Matching a target net spin moment per atom within films with (010) faces

One at a time, candidates from 10 films with (010) faces are calculated with r2SCAN in the unnamed code, until one shows a net spin moment per atom of 2.14 μB within 0.08 μB. Before these calculations, the structures were relaxed with a different method, PBE.

Earlier calculations give the density of states near the Fermi level of each candidate, as listed below.

\begin{tabular}{lrrr}
\hline
candidate & crystal structure & film & DOS within 0.2 eV of the Fermi level (states/eV per atom) \\
\hline
MnFe2Co(010) & Imm2 & 8.1 Å & 0.80 \\
Zr2VCoH6(010) & Amm2 & 3.6 Å & 0.36 \\
Fe2CoPt(010) & Immm & 4.3 Å & 0.75 \\
Mg3Zn4Cu2O9(010) & – & 15 Å, Cu at the surface & 0.09 \\
TiNi4Si2Ge(010) & – & 12 Å, Ti at the surface & 0.45 \\
Mn2Fe3B5(010) & – & 7 Å, Mn at the surface & 0.43 \\
GdScSi2(010) & Amm2 & 8.3 Å & 0.62 \\
MnZnPd4(010) & P2\_1/m & 8.3 Å & 0.29 \\
MnCuAs(010) & Pnma & 3.7 Å & 0.49 \\
VNi2Pd2Si2Ge(010) & – & 12 Å, V at the surface & 0.47 \\
\hline
\end{tabular}

Earlier results for films with (010) faces show that those with a higher density of states near the Fermi level mostly have a larger net spin moment per atom. This guides the choice of the next candidate.

First, MnZnPd4(010) is calculated. Its net spin moment per atom is 0.82 μB. The value falls short of the target. Next is GdScSi2(010), which has a higher density of states near the Fermi level (0.62 states/eV per atom), and it gives 2.05 μB. That is too low, so a crystal with a higher density of states near the Fermi level comes next: Fe2CoPt(010), whose density of states near the Fermi level is 0.75 states/eV per atom. It gives 2.16 μB. This is the crystal the search was looking for, found after three runs.